## GeSn2N4 (I-42d): which pressure gave the volume per atom we were after

What we set out to find was the pressure that brought the volume per atom of GeSn2N4 (I-42d) to 13.36 Å³ within 0.20 Å³, using PBE calculations in VASP. Only the settings 0, 4, 8 and 16 GPa are admissible for the calculations.

We opened with a run at 4 GPa. It returned 12.82 Å³.

Since pressure lowers the volume per atom, and our value was too low, we went to 0 GPa next. It came out at 13.84 Å³.

So the search ended without a setting that hit 13.36 Å³. The results for 0 GPa and 4 GPa sat on either side of it, and no setting lay between those two. Neither was within the tolerance. The nearer was 0 GPa, giving 13.84 Å³. By linear interpolation the target would have been reached at about 1.9 GPa.